We ask at which strain along [100] under uniaxial stress the volume per atom of Nb3Mo5N8 (Cm) reaches 10.380 Å³, within 0.006 Å³, and answer this with calculations using PBE in VASP 6.6.1. Runs are available at -0.8, 0, +0.8 and +1.6 % and at no other settings.

The first run, at +1.6 %, gives 10.458 Å³. The value so far is too high. Since stretching a crystal usually gives it more volume, the search moves to +0.8 %, which gives 10.422 Å³. From the last two runs, a linear estimate gives about -0.13 %. The nearest setting we can use is 0 %, which yields 10.384 Å³. With this result inside the tolerance, the search concludes.

The table below lists every run described above, in the order in which it was made.

| strain (%) | volume per atom (Å³) |
|---|---|
| 1.6 | 10.458 |
| 0.8 | 10.422 |
| 0 | 10.384 |